MnFe5Co (Cm): finding the biaxial strain in the (100) plane that gives the wanted density

Target: a density of 8.01 g/cm³ for MnFe5Co (Cm), within 0.01 g/cm³. To get there, the biaxial strain in the (100) plane is changed and each run is calculated in SevenNet with SevenNet-l3i5. The available settings are 0, +0.5, +1 and +1.5 %, and no others can be run.

Beginning with 0 %, the value comes out at 8.19 g/cm³. Current value too high. As stretching a crystal usually lowers its density, +0.5 % is the setting to try now. It gives 8.13 g/cm³. A straight line through the last two runs reaches the target at about +1.50 %. The nearest available setting is +1.5 %, which gives 8.01 g/cm³. Target reached, and the search ends after three runs.